Lattice parameter c of BaTiO3 (P4mm) as a function of pressure

Search for the pressure that brings the lattice parameter c of BaTiO3 (P4mm) to 3.9571 Å, within 0.0100 Å. The values are calculated with PBEsol in Quantum ESPRESSO 7.5. Only the following settings are available: 0, 2, 4 and 8 GPa.

The search begins at 4 GPa, with a result of 3.9874 Å.

Because pressure usually shortens the lattice parameters and the current value is too high, the next setting to try is 8 GPa. This yields 3.9374 Å.

The target of 3.9571 Å sits between two neighbouring settings, 4 GPa and 8 GPa. Neither result is within the tolerance. The best available choice is 8 GPa, which gives 3.9374 Å. A linear estimate places the target at about 6.4 GPa.